### Finding the biaxial strain in the (001) plane that gives HfTiO4 (I-4m2) a specified band gap

At which biaxial strain in the (001) plane does the band gap of HfTiO4 (I-4m2) come to 2.81 eV, within 0.02 eV? Calculations with r2SCAN, carried out in GPAW, are used to answer this. The structures entering these calculations were taken from an earlier relaxation with PBEsol. The settings for which runs can be made are limited to -2.4, -1.2, 0, +1.2 and +2.4 %. Values between or beyond these cannot be calculated.

At +1.2 %, the first calculation yields 2.58 eV. This value is too low. Since a single run does not show in which direction to move, a second run is made at 0 %. It gives 2.69 eV. Taking the last two runs and assuming a straight line, the target is expected near −1.3 %. The nearest possible setting is −1.2 %, and it gives 2.82 eV. This lies within the tolerance of the target value, and no further runs are needed.